The pressure of SiC (zinc blende) as a function of uniaxial strain along z

We want to find the uniaxial strain along z at which the pressure of SiC (zinc blende) comes to -5.54 GPa, to within 0.30 GPa, and use r2SCAN calculations in the unnamed plane-wave code for this purpose. The calculations can only be run at the following settings: +0.5, +1, +1.5, +2, +2.5 and +3 %.

At +2 %, the starting point, the result is -4.36 GPa. Our current result is too high. We know from physics that stretching a crystal lowers the pressure in it. This points to +2.5 % as the next setting, and the calculation gives -5.39 GPa. This is within the tolerance of the target, so the search ends here.